Lattice parameter c of MgPbSe2 (I4/mcm) and the pressure required for a given value

Which pressure gives MgPbSe2 (I4/mcm) a lattice parameter c of 6.9340 Å, to a tolerance of 0.0070 Å? Runs with PBE in VASP 6.6.1 settle the question. Only the settings 0, 1, 2 and 4 GPa may be used for the runs.

Starting at 4 GPa, one obtains 6.8346 Å.

The last value was too low, and pressure usually shortens the lattice parameters. Accordingly, 2 GPa is tried next and yields 6.8979 Å.

From the last two runs, a linear estimate puts the target at about 0.9 GPa. At 1 GPa, the nearest setting to this, the result is 6.9332 Å.

The result meets the target within the tolerance, and the search stops here, after three runs.